A hunt through films with (11-20) faces for a target surface energy

Here the goal is a surface energy of 0.432 J/m², to within 0.060 J/m², and the candidates are 12 films with (11-20) faces. Using PET-OMat-S in UPET 0.3.1, we calculate them one at a time. The table below collects the mean nearest-neighbour distance of each candidate, taken from earlier calculations.

```
candidate           crystal structure    film  mean nearest-neighbour distance (Å)
NbVC(11-20)                      P3m1   6.0 Å                                2.022
Mg2Zn2HgTe5(11-20)                R3m   9.0 Å                                2.702
AlCuAg2(11-20)                   P3m1   4.2 Å                                2.577
KGdO2(11-20)                     R-3m   5.2 Å                                2.376
CaLi4MgSi2(11-20)                 R3m  11.2 Å                                2.598
K4HgP2(11-20)                    R-3m   8.4 Å                                2.865
CoAg(11-20)                   WC type   8.0 Å                                2.483
MoGeC2(11-20)                    P3m1   8.0 Å                                1.952
LiYS2(11-20)                     R-3m   3.9 Å                                2.408
TiS(11-20)                    WC type  11.3 Å                                2.445
Al2GaSb3(11-20)                  P3m1   4.3 Å                                2.641
MgZn3Se2S2(11-20)                P3m1   4.0 Å                                2.338
```

For films with (11-20) faces, earlier results show that mean nearest-neighbour distance and surface energy tend to move in opposite directions: a larger mean nearest-neighbour distance mostly means a lower surface energy. We use this to pick the next candidate. Our first calculation, for CaLi4MgSi2(11-20), gives 0.707 J/m². The value lies above the target. A crystal with a larger mean nearest-neighbour distance should help, so Mg2Zn2HgTe5(11-20) (2.702 Å) is next, giving 0.207 J/m². The last two results, joined by a straight line, reach the target at a mean nearest-neighbour distance of about 2.655 Å. Among the remaining crystals, Al2GaSb3(11-20) is nearest with 2.641 Å, giving 0.431 J/m². This is the crystal we were looking for.